Determination of the pressure at which ScRu (CsCl type) attains a given mean nearest-neighbour distance

The question to be answered is at which pressure the mean nearest-neighbour distance of ScRu (CsCl type) reaches 2.694 Å, within 0.004 Å. It is answered by calculations with PBEsol in VASP. Calculations can be carried out at the following settings only: 0, 4, 8, 12 and 16 GPa.

The search is begun at 0 GPa, where 2.744 Å is found.

The next setting is fixed by the observation that pressure usually brings the atoms closer together. As the present value is too high, the run is made at 8 GPa. It gives 2.702 Å.

Since the last step did not go far enough, 12 GPa is tried next, in the same direction. The result is 2.684 Å.

The target 2.694 Å lies between the results for the neighbouring settings 8 GPa and 12 GPa, but neither result falls within the tolerance. The closest is obtained with 8 GPa, namely 2.702 Å. A straight line between the two results reaches the target at about 9.8 GPa.